Calculations with PBEsol in VASP are used to find the pressure that gives V2GeSn (Pmmm) a lattice parameter b of 3.9107 Å, with a tolerance of 0.0050 Å. Runs are available at 0, 4, 8 and 12 GPa and at no intermediate or further settings.

Starting at 4 GPa, the calculated value is 3.9505 Å. The result so far is too high. Since pressure usually shortens the lattice parameters, the next run used 12 GPa, which gave 3.8963 Å. The straight line through the two most recent results crosses the target at about 9.9 GPa. At 8 GPa, the nearest setting available, the result is 3.9216 Å. Since 8 GPa and 12 GPa are neighbours and their results bracket 3.9107 Å without either falling within the tolerance, no setting satisfies the search. The nearest result, 3.9216 Å, belongs to 8 GPa. By linear interpolation the target would be reached at about 9.7 GPa.